# Reaching a chosen lattice parameter a in CoPtO2 (R-3m) by adjusting pressure

Our aim is to tune the pressure until the lattice parameter a of CoPtO2 (R-3m) equals 2.7994 Å within 0.0010 Å, with every step computed using PBEsol in the unnamed code. In answering it, we can draw only on calculations at 0, 1.5, 3 and 4.5 GPa, the settings at which runs are possible.

Starting at 0 GPa, we obtain 2.8093 Å. The result up to this point is too high. It is known that pressure usually shortens the lattice parameters, so the setting has to be shifted accordingly, and with 3 GPa the calculation gives 2.7962 Å.

With the target enclosed by the runs at 0 GPa and 3 GPa, the next choice is 1.5 GPa, between these two settings. There the result is 2.8027 Å. Although the target of 2.7994 Å lies between the results for 1.5 GPa and 3 GPa, which are neighbours among the available settings, neither result is within the tolerance, so no setting meets the requirement. The nearest is 3 GPa, giving 2.7962 Å. Interpolating linearly between the two suggests that the target would be reached at roughly 2.3 GPa.